# Which share of Y replaced by Lu gives YB2 (P6/mmm) the right mean nearest-neighbour distance

Here we're looking for the share of Y replaced by Lu that gives YB2 (P6/mmm) a mean nearest-neighbour distance of 2.102 Å, within 0.003 Å. The calculations are done with PBEsol in ABINIT. We can only run it at 0, 33.3, 66.7 and 100 %, so those are the settings to pick from.

At 0 %, the result is 2.157 Å.

Here the first run already used the outermost setting and landed too high. With only one side left to try, we take 66.7 %, and the result is 2.113 Å.

Right direction, not enough. Next we try 100 %, further along, and get 2.102 Å.

This result meets the target within the tolerance, and with three runs made, we're finished.